# Identification among crystals that contain tellurium of a crystal with a given volume per atom

The question addressed here is which of 12 crystals that contain tellurium reaches a volume per atom of 28.930 Å³, with a tolerance of 0.400 Å³. It is answered by calculating the volume per atom with LDA in GPAW, candidate by candidate.

Each candidate is listed below with its previously known mean atomic mass.

```
candidate,mean atomic mass (u)
Ge2TeSe (R-3m),88
GeSb2Te3Se (Imm2),111
CdHg3Te4 (P-43m),153
Al2Si2TeS (P2/m),45
Mg2TeS (R3m),52
CdSnTeSe (Pmm2),109
HgCdTe2 (P-4m2),142
Ge5Te4S (Cm),91
Be4Te3Se (P-4m2),62
MgCd2Te3 (P3m1),105
Mg8Te2Se3S3 (P3m1),49
Cs2Te (P6_3/mmc),131
```

Among crystals that contain tellurium, earlier results indicate that a higher mean atomic mass mostly goes with a larger volume per atom. The choice of candidates follows this trend.

Calculated first, Mg2TeS gives a volume per atom of 26.621 Å³. Too low. The search turns to Ge2TeSe, whose mean atomic mass of 88 u is higher, and finds 22.882 Å³. The result for Ge2TeSe moved away from the target, contrary to the rule of thumb, which shows that the mean atomic mass alone does not decide the outcome. The search continues. With the value too low, GeSb2Te3Se is chosen next for its higher mean atomic mass of 111 u. The calculation returns 28.968 Å³. The result is within the tolerance, and the search ends with this crystal.